The question is which of 16 crystals of four elements reaches a band gap of 3.640 eV, to within 0.100 eV. Each candidate is calculated in turn using LDA in GPAW. Before these calculations, the structures were relaxed with a different method, PBE. The mean atomic mass is already known for each candidate and is listed in the table below.

| candidate | mean atomic mass (u) |
|---|---|
| Ti2Pt2SiGe (Pmn2_1) | 97.77 |
| ZrHf2GeO8 (Amm2) | 54.07 |
| CdHgAsI (R3m) | 128.71 |
| AlGa5Sb3As3 (P3m1) | 80.47 |
| Al5GaAs2P4 (Pm) | 39.86 |
| HfNiIrSi2 (I-4m2) | 97.11 |
| Sr2NbInO6 (Fm-3m) | 47.90 |
| LiInTl2Cl6 (P-3m1) | 74.32 |
| SrLaGaO4 (I4mm) | 51.46 |
| CaHgSnSe3 (P-6) | 99.38 |
| MgSi2GeO7 (C2) | 24.10 |
| Li2NbBiO6 (R3) | 41.18 |
| BaZrAl2O6 (R32) | 37.85 |
| Ba2Ti2N3F3 (Cm) | 46.94 |
| AlGaInN3 (P3m1) | 42.26 |
| Sr2AlSbO6 (Fm-3m) | 42.00 |

The choice was guided by earlier results for crystals of four elements, among which those with a higher mean atomic mass mostly have a smaller band gap. For the first candidate, Ti2Pt2SiGe, the result is 0.000 eV. Since the value is too low, the next candidate is MgSi2GeO7, with a lower mean atomic mass of 24.10 u. Its result is 3.590 eV. The result matches the target of 3.640 eV within the tolerance, so this crystal is the one sought.